At which strain along [0001] under uniaxial stress does the volume per atom of CdPbSeS (R3m) reach 24.58 Å³, within 0.01 Å³? This was determined by revTPSS calculations in VASP. Results can be obtained at -2, -1, 0, +1 and +2 %, but not at intermediate or further settings.

Starting at −1 %, the calculation returns 24.37 Å³. The result up to this point is too low. Given that stretching a crystal usually gives it more volume, the setting 0 % is taken next, and it gives 24.44 Å³. A linear estimate from the last two results places the target near +2.0 %, so the next run is made at +2 %, yielding 24.58 Å³. This result is close enough to the target, within the stated tolerance, and the search ends at this point.

For reference, the runs are summarised below in the order of their execution.

```
strain (%),volume per atom (Å³)
-1,24.37
0,24.44
2,24.58
```